The question considered here is at which thickness of a film with (10-10) faces the density of states near the Fermi level of NbMoAs2 (P-3m1) reaches 0.552 states/eV per atom, to within 0.010 states/eV per atom. It is answered by calculations with RPBE in GPAW 26.7.0. All structures used here were first relaxed with PBEsol. Only the settings 5.8, 8.6, 11.5 and 14.4 Å are accessible to calculation.

A first calculation at 8.6 Å yields 0.761 states/eV per atom. The value exceeds the target. One run alone does not indicate the direction of change, so a further run follows at 5.8 Å, giving 0.921 states/eV per atom.

The last step was in the wrong direction. A run on the opposite side, at 14.4 Å, gives 0.521 states/eV per atom. With the target between the values found at 8.6 Å and 14.4 Å, the search continues at 11.5 Å, which gives 0.555 states/eV per atom. The result is thus close enough to the target, and the search is complete after four runs.